This search asks which of 13 crystals that contain magnesium has a volume per atom of 14.46 Å³ to within 0.90 Å³. Candidates are calculated one by one with r2SCAN, using the unnamed code. For guidance, the table below gives the known mean atomic mass of each candidate.

```json
[
  {"candidate": "MgZn4O5", "structure": "C2/m", "mean atomic mass (u)": 36.58},
  {"candidate": "MgZnCd4Te6", "structure": "Cm", "mean atomic mass (u)": 108.74},
  {"candidate": "Mg6Se5S", "structure": "P-62m", "mean atomic mass (u)": 47.73},
  {"candidate": "MgCdO2", "structure": "P3m1", "mean atomic mass (u)": 42.18},
  {"candidate": "MgRh", "structure": "CsCl type", "mean atomic mass (u)": 63.61},
  {"candidate": "Mg2ZnHgSe4", "structure": "P4mm", "mean atomic mass (u)": 78.81},
  {"candidate": "MgF2", "structure": "P4_2/mnm", "mean atomic mass (u)": 20.77},
  {"candidate": "MgHg4Se5", "structure": "I-4m2", "mean atomic mass (u)": 122.15},
  {"candidate": "Mg3CdTe4", "structure": "P-43m", "mean atomic mass (u)": 86.97},
  {"candidate": "MgIn4CdO8", "structure": "F-43m", "mean atomic mass (u)": 51.71},
  {"candidate": "MgIn2S4", "structure": "spinel", "mean atomic mass (u)": 54.60},
  {"candidate": "MgO", "structure": "zinc blende", "mean atomic mass (u)": 20.15},
  {"candidate": "Mg2Cd2TeS3", "structure": "Cm", "mean atomic mass (u)": 62.15}
]
```

Among crystals that contain magnesium, a higher mean atomic mass has in earlier results mostly gone with a larger volume per atom, and we use this to pick the next candidate.

1. For Mg2Cd2TeS3, the first candidate, the volume per atom is 26.30 Å³.
2. We need a lower value, so we choose MgO with its lower mean atomic mass of 20.15 u. It gives 11.88 Å³.
3. From the last two results, a linear estimate suggests a mean atomic mass of about 27.66 u. We take MgF2, the nearest remaining crystal at 20.77 u, and get 10.85 Å³.
4. This goes against the rule of thumb, since MgF2 moved away from the target. The mean atomic mass is clearly not the only factor, and the search goes on. Since the value is too low, we move to MgZn4O5, which has a higher mean atomic mass (36.58 u). The result is 9.64 Å³.
5. The result for MgZn4O5 moved away from the target, against the rule of thumb. So the mean atomic mass is not all that counts. We continue the search. Since the value is too low, we move to MgIn2S4, which has a higher mean atomic mass (54.60 u). The result is 22.50 Å³.
6. A linear estimate from the last two results places the target near a mean atomic mass of 43.33 u. The closest remaining candidate is MgCdO2, with 42.18 u. It gives 14.00 Å³.

This is the crystal we were after, which ends the search after six runs.